In this section, the thickness of a hydrogen-capped film with (001) faces was sought at which the minimum direct gap of Si (diamond) reached 2.9 eV to within 0.1 eV. The runs were made with r2SCAN in VASP. Calculations could be performed at 4.1, 5.4, 6.8 and 8.2 Å, and at these settings alone.

The value obtained in the first run, at 6.8 Å, was 1.9 eV.

The value was too low. Since one run alone did not indicate the direction, a second one followed at 4.1 Å, giving 2.8 eV. Since the value was within the tolerance, the search concluded, having required two runs in all.